This section searches 11 crystals that contain tin for a volume per atom of 25.1 Å³, with a tolerance of 0.8 Å³. The calculations use PBE in VASP 6.6.1 and proceed candidate by candidate. The following table gives the known mean atomic mass of each candidate.

```
candidate  structure  mean atomic mass (u)
SnBi2O5         Cmcm                 77.08
MgSn6N          P312                 93.82
SnTeO4          I422                 51.72
Si2Sn             C2                 58.29
Zn2SnN2          R3m                 55.50
Hf2SnTe6         R-3                137.92
Mg3SnO4           Pm                 31.95
Cu4Sn3          Cmcm                 87.19
LiSnF4        P4/mmm                 33.61
Sn2C3          P-4m2                 54.69
KSnS3         P4/mmm                 50.80
```

Earlier work on crystals that contain tin shows a common tendency. Those with the higher mean atomic mass mostly also have the larger volume per atom. The next candidate is chosen with this in mind.

Starting with Sn2C3, we obtain 13.6 Å³.

Too low a result points to a crystal with a higher mean atomic mass. The choice is MgSn6N, with 93.82 u. It yields 25.6 Å³.

This lies within the tolerance. This crystal is the one that was sought.